The task: find the biaxial strain in the (0001) plane at which Au3Pt2 (R-3m) has a volume per atom of 16.23 Å³, give or take 0.03 Å³. Calculations with r2SCAN, run in the unnamed plane-wave code, will answer it. Before you choose, check which settings are available. The calculations exist only for -2, -1, 0, +1 and +2 %.

The first calculation, at 0 %, gives 16.52 Å³. So far the value is too high. Since stretching a crystal usually gives it more volume, the next setting should lie on the side this points to, so we try −1 %. It gives 16.38 Å³. A straight line through the last two runs reaches the target at about −2.1 %. The nearest available setting is −2 %, which gives 16.24 Å³. Since this lies within the tolerance, no further runs are needed.